Here the task is to find, among 15 crystals of two elements, a crystal with an effective hole mass of 1.11 mₑ, within 0.04 mₑ. The effective hole mass is calculated in VASP with rev-vdW-DF2, candidate by candidate.

Previous calculations provide the band gap for all candidates.

| candidate | structure | band gap (eV) |
|---|---|---|
| SnI2 | Pnma | 1.8 |
| GaS | R-3m | 1.4 |
| As2Se3 | Pnma | 0.5 |
| AsS | P2_1/c | 1.3 |
| GaTe | C2/m | 0.7 |
| Sb2O3 | Fd-3m | 2.9 |
| HgTe | P3_221 | 0.4 |
| SbI3 | R-3 | 2.0 |
| RuS2 | Pa-3 | 0.5 |
| SnS | Cmce | 0.7 |
| TeI2 | rutile | 0.5 |
| MnI2 | C2/m | 1.1 |
| SI2 | rutile | 0.8 |
| MgCl2 | R-3m | 5.4 |
| GeO | Pnma | 1.4 |

Previous results for crystals of two elements show band gap and effective hole mass rising mostly together, those with a larger band gap having a larger effective hole mass. This guides the selection. First, RuS2 is calculated. Its effective hole mass comes out as 0.96 mₑ. Since the value is too low, SI2 is chosen next for its larger band gap of 0.8 eV. It yields 0.67 mₑ. Against the rule of thumb, SI2 moved the value away from the target. The band gap alone does not decide the result, and the search continues. To raise the value, a crystal with a larger band gap is needed. SnI2, with 1.8 eV, gives 0.98 mₑ. A straight line through the last two results puts the target at a band gap of about 2.2 eV. Among the crystals left, SbI3 comes nearest, with 2.0 eV, and it gives 1.11 mₑ. This crystal meets the target, and the search ends after four runs.